# Biaxial strain in the (001) plane needed for a chosen minimum direct gap in ZnGa2S4 (I-4)

This search uses r2SCAN in GPAW to find out at which biaxial strain in the (001) plane the minimum direct gap of ZnGa2S4 (I-4) comes to 2.920 eV, within 0.001 eV. The available settings are limited to -2, -1, 0, +1 and +2 %.

At 0 %, the first result is 2.902 eV.

Since the result is below the target and one run cannot show the way, the next run is at +2 %. It comes out at 2.743 eV.

Since the last step made things worse, we switch to -1 %, on the opposite side. The result is 2.917 eV.

Since the last step helped but fell short, we continue to -2 %. The result is 2.920 eV.

Close enough to 2.920 eV, so no further runs are needed.